**Searching crystals of space group Pm for a target minimum optical phonon frequency**

Which of 13 crystals of space group Pm has a minimum optical phonon frequency of 39.15 cm⁻¹, within 5.00 cm⁻¹? You calculate the minimum optical phonon frequency for one candidate at a time with PET-OMat-S in UPET. For each candidate we already know the bulk modulus from previous calculations, as the table shows.

| candidate | bulk modulus (GPa) |
|---|---|
| Zn3Pt3Sn2 | 91 |
| AlGa3SbAs3 | 55 |
| Co2PdIrGe4 | 144 |
| Ga2In2SbAs3 | 49 |
| Zn2Hg2TeSeS2 | 49 |
| VCoPt2Si4 | 166 |
| Si5Ge3PbC3 | 72 |
| Ni2PdSi4Ge | 127 |
| Y4AlGaSb6 | 25 |
| ZrNb3Si4 | 173 |
| Cd3Ni3S4 | 51 |
| PdIr3Ge4 | 160 |
| Fe3CoB4 | 264 |

Among crystals of space group Pm, those with a higher bulk modulus mostly have a higher minimum optical phonon frequency in earlier results, and this guides our choice.

The first candidate is Co2PdIrGe4, and its minimum optical phonon frequency comes out as 80.54 cm⁻¹. Since the value exceeds the target, Zn3Pt3Sn2 comes next, with a lower bulk modulus of 91 GPa. It gives 48.64 cm⁻¹. A straight line through the two latest results reaches the target at a bulk modulus of about 75 GPa. The best match left is Si5Ge3PbC3 (72 GPa), and it yields 37.40 cm⁻¹. The value is close enough to 39.15 cm⁻¹, so this crystal is the answer.